This section finds the pressure at which the lattice parameter a of CrCoBr4 (Cmmm) comes to 8.188 Å, within 0.010 Å, using calculations with PBEsol in VASP 6.6.1. Calculations are available only at 0, 2, 4 and 6 GPa.

The first run, at 0 GPa, gives 8.292 Å.

The value found up to this point is too high. Pressure usually shortens the lattice parameters, so the search moves to 4 GPa, where the result is 8.109 Å.

A straight line through the last two runs reaches the target at about 2.3 GPa. The nearest available setting is 2 GPa, which gives 8.192 Å.

Since the value is now within the tolerance, no further runs are needed. The search took three runs in all.